Which of 15 crystals of space group R-3m has a volume per atom of 7.942 Å³, within 0.900 Å³? We calculate the volume per atom with LAK in VASP, one candidate at a time.

For every candidate, the mean atomic mass is already known. It is given in the following table.

| candidate | mean atomic mass (u) |
|---|---|
| WMoO6 | 46.97 |
| CsPt2S3 | 103.21 |
| TiMo | 71.91 |
| Si3Ge2 | 45.90 |
| GaAlAs2 | 61.64 |
| LiAlO2 | 16.48 |
| CsPt2Te3 | 150.98 |
| HfTi6C7 | 39.27 |
| LiInSe2 | 69.93 |
| ZrTiN2 | 41.78 |
| Al4Ni3 | 40.57 |
| LiCoO2 | 24.47 |
| CsPt2Se3 | 126.66 |
| SiGe | 50.36 |
| Cs2Al2SO3 | 49.98 |

Earlier results for crystals of space group R-3m show that those with a higher mean atomic mass mostly have a larger volume per atom. We use this to guide the choice of the next candidate.

We begin with CsPt2S3. Its volume per atom comes out as 26.694 Å³. That is too high. Moving to a lower mean atomic mass, we take LiCoO2, whose mean atomic mass is 24.47 u. Its result is 8.236 Å³. Since this is close enough to 7.942 Å³, we have found the crystal and stop here after two runs.